The question addressed was which of 9 crystals of three elements attains an effective hole mass of 0.403 mₑ, within 0.030 mₑ. The effective hole mass was calculated successively for single candidates, using rVV10 with VASP. The calculations were based on structures relaxed in advance with r2SCAN.

The band gap of each candidate is known from earlier calculations and is listed below.

```
candidate     structure  band gap (eV)
Li7VO6               R3           1.82
CaTiN2             P3m1           1.58
Mg4As2Se          P-6m2           0.48
TiCdN2             P3m1           0.64
TiZnN2             P3m1           1.06
TiNiGe     half-Heusler           0.66
Ga2InP3           I-4m2           1.01
Li7TaO6              R3           4.48
Lu2SO2             Ima2           2.14
```

Earlier results for crystals of three elements show that those with a larger band gap mostly have a larger effective hole mass. This is used to guide the choice of candidates.

For Ga2InP3, calculated first, the result was 0.171 mₑ. Since the last result was too low, a candidate with a larger band gap was taken. For CaTiN2 (1.58 eV), 0.714 mₑ was obtained. A linear estimate from the last two results placed the target at a band gap of about 1.25 eV. The nearest candidate left was TiZnN2 (1.06 eV), which gave 0.420 mₑ. The target of 0.403 mₑ is thus met within the tolerance, and the search is concluded after three runs.